Share of Zn replaced by Cd needed for a given lattice parameter a in MgZn4O5 (Cm)

At which share of Zn replaced by Cd does MgZn4O5 (Cm) reach a lattice parameter a of 10.676 Å, within 0.050 Å? Runs with PBEsol in the unnamed code answer this. The grid of settings is fixed at 0, 25, 50, 75 and 100 %, so every run has to use one of these.

The starting run, at 25 %, yields 10.921 Å.
Too high, and the direction is not yet known. Second run at 75 %: 11.456 Å.
A straight line through the last two runs reaches the target near 2 %. Nearest available setting 0 % gives 10.672 Å.
That meets the target of 10.676 Å within tolerance. Search closed after three runs.